The goal is an electron affinity of 4.69 eV for GaCuBr4 (single layer), within 0.01 eV. We look for the biaxial strain in its plane that gives it. The runs use PBEsol in GPAW. The catch is that runs exist for 0, +1, +2 and +4 % and for nothing in between.

Start with 0 %. The value comes out at 4.65 eV. At the extreme setting used first, the computed value is too low. The remaining settings lie on a single side, and +1 % is taken next. It gives 4.67 eV. Use the last two points for a linear estimate. That gives about +2.0 %. The available setting nearest to it is +2 %, with 4.69 eV. That result falls inside the tolerance. The search ends here, with three runs in total.